The goal is a crystal with a band gap of 0.704 eV. A deviation of up to 0.040 eV is accepted. There are 10 crystals of space group Pmm2 to choose from. We calculate them one by one with PBEsol+D3 in SIESTA. The formation energy of each candidate is known from earlier calculations. The values are listed below.

| candidate | formation energy (eV/atom) |
|---|---|
| Hg4Te3S | -0.133 |
| Ga6Sb2As3P | -0.237 |
| MgGa2GeN4 | -0.772 |
| Cd4Te3S | -0.356 |
| ZnHgTeSe | -0.220 |
| In6Sb2As3P | -0.128 |
| Al6Sb2As3P | -0.326 |
| AlGaIn2Sb4 | -0.084 |
| MgHgTeSe | -0.558 |
| Zn4Te3S | -0.341 |

The choice follows a trend seen in earlier results for crystals of space group Pmm2. Those with a higher formation energy mostly have a smaller band gap.

First comes Ga6Sb2As3P. Its result is 0.280 eV. Since the result is too low, Cd4Te3S comes next. Its formation energy of -0.356 eV/atom is lower. The calculation gives 0.618 eV. The result is too low. We turn to a lower formation energy and choose MgHgTeSe (-0.558 eV/atom). It yields 0.683 eV. This meets the target of 0.704 eV, so the search ends here.